The aim here is a band gap of 0.635 eV for AlGaIn2As4 (P-42m), to within 0.005 eV, by adjusting the strain along [001] under uniaxial stress. Each trial is a calculation with rSCAN in GPAW 26.7.0. The crystal structures used here had been relaxed beforehand with a different method, r2SCAN. It helps to keep in mind that the calculations cover just -0.8, 0, +0.8 and +1.6 %, and nothing beyond these settings.

We begin at +0.8 %, which gives 0.676 eV. The value is above the target, but from one run we cannot yet tell which way the setting should change. A second run at -0.8 % gives 0.743 eV.

A linear estimate from the last two runs puts the target near +1.78 %. The nearest setting we can use is +1.6 %, and it yields 0.638 eV. The search ends at +1.6 %, where the result of 0.638 eV meets the target, after three runs.